The question here is at which biaxial strain in the (001) plane the volume per atom of BeSe (zinc blende) reaches 16.81 Å³, within 0.02 Å³, and we answer it with rSCAN calculations in VASP. Because runs can only be done at -2.25, -1.5, -0.75 and 0 %, the question has to be settled at one of these settings.

The search begins at -2.25 %, where the value is 16.65 Å³. Our current value is too low. Physics points the way here: stretching a crystal usually gives it more volume. Following that, we moved to -1.5 % and obtained 16.82 Å³. This lies within the tolerance of the target, so the search ends here, after two runs. By interpolation between the runs, exactly 16.81 Å³ corresponds to about -1.544 %.